Selection of a crystal by volume per atom from crystals of space group Pmmm

The aim is to find, among 10 crystals of space group Pmmm, one with a volume per atom of 15.4 Å³, within 0.2 Å³. Candidates are calculated one after the other with PBEsol in Quantum ESPRESSO 7.5. The following table gives the mean atomic mass of each candidate, known before the search.

```
candidate   mean atomic mass (u)
Ta2AlCu                    113.1
AlCuRe2                    115.7
NbCr5C6                     35.4
TaNbO4                      56.3
Ti2VMoSi4                   44.4
Co3Cu2Ru                    67.5
TiTaW2                     149.1
Nb4AlGa3                    76.0
ZrTi2VSi4                   43.8
Al4CoNi2Ru                  48.2
```

Earlier results for crystals of space group Pmmm show that those with a higher mean atomic mass mostly have a larger volume per atom. This guides the choice of candidates. The search starts with Al4CoNi2Ru, which gives 12.0 Å³. This is too low, so the next candidate has a higher mean atomic mass: Ta2AlCu, with 113.1 u. It gives 15.4 Å³. With this result inside the tolerance, the crystal is identified and the search is complete after two runs.